The refractive index of BeS (zinc blende) is to be brought to 2.191, within 0.010. The required share of S replaced by O is found by runs with r2SCAN, done in the unnamed code. Calculations can be carried out at 0, 25, 75 and 100 %, and at no other settings.

At 0 %, a first value of 2.223 is obtained. Too high a value was returned by the first run. That run had been made at an extreme setting. For this reason the remaining candidates all lie on one side, and 75 % is taken next. The result is 1.909.

The results at 0 % and 75 % lie on either side of the target. A run at 25 %, between the two, gives 2.189. This is within the tolerance, and the search ends. For exactly 2.191, about 23.5 % would be needed. This is found by interpolation between the runs.

A summary of every run is given in the following table, in the order of calculation.

```
share replaced (%)  long-wavelength refractive index
0                                              2.223
75                                             1.909
25                                             2.189
```